Lu2Ge2O5 (P-3m1): adjusting pressure to reach a wanted minimum direct gap

At what pressure does the minimum direct gap of Lu2Ge2O5 (P-3m1) come to 0.771 eV, within 0.040 eV? Calculations with PBEsol in SIESTA 5.4.2 will settle this. It is worth stating the constraint explicitly: the only settings available for runs are 0, 3, 6, 9 and 12 GPa.

A first run at 0 GPa yields 0.875 eV. With the first run at one end of the range and its value too high, there is only one direction left to search. 6 GPa comes next and yields 0.608 eV.

A straight line through the last two runs reaches the target at about 2.3 GPa. The nearest available setting is 3 GPa, and it gives 0.689 eV. Between the neighbouring settings 0 GPa and 3 GPa the result passes the target of 0.771 eV, yet neither run falls within the tolerance. The best we have is 3 GPa, which gives 0.689 eV. If we interpolate linearly, the target corresponds to about 1.7 GPa.